The question is which strain along [0001] under uniaxial stress brings the volume per atom of CeAuSn (P6_3mc) to 24.20 Å³ within 0.02 Å³. It is answered by runs with PBEsol in GPAW. Results can be obtained at -1, 0, +1 and +2 % only.

The search starts at 0 %. The result is 23.97 Å³. So far the value is too low. It is known that stretching a crystal usually gives it more volume. This points to +2 % as the next setting. The result is 24.21 Å³. This matches the target of 24.20 Å³ within the tolerance. The search stops here. Interpolated between the runs, the setting for exactly 24.20 Å³ is about +1.92 %.